## Biaxial strain in the (010) plane needed for a given minimum direct gap in Sc4InN5 (Immm)

At which biaxial strain in the (010) plane does Sc4InN5 (Immm) reach a minimum direct gap of 0.80 eV, within 0.01 eV? Runs with PBE in FLEUR answer this. Runs are possible only at -1.6, -0.8, 0, +0.8 and +1.6 %.

The starting run, at 0 %, yields 0.82 eV.

Too high, and the direction is not yet known. Second run at -0.8 %: 0.87 eV.

Wrong direction. Switching to +1.6 % gives 0.73 eV.

The results at 0 % and +1.6 % lie on either side of the target. +0.8 % gives 0.77 eV.

The target of 0.80 eV is bracketed by the neighbouring settings 0 % and +0.8 %, yet both results miss the tolerance. The nearer one is 0 %, giving 0.82 eV. A straight line between them reaches 0.80 eV at about +0.32 %. No available setting meets the target.

Below is each run from this entry, listed in the order it was made.

| strain (%) | minimum direct gap (eV) |
|---|---|
| 0 | 0.82 |
| -0.8 | 0.87 |
| 1.6 | 0.73 |
| 0.8 | 0.77 |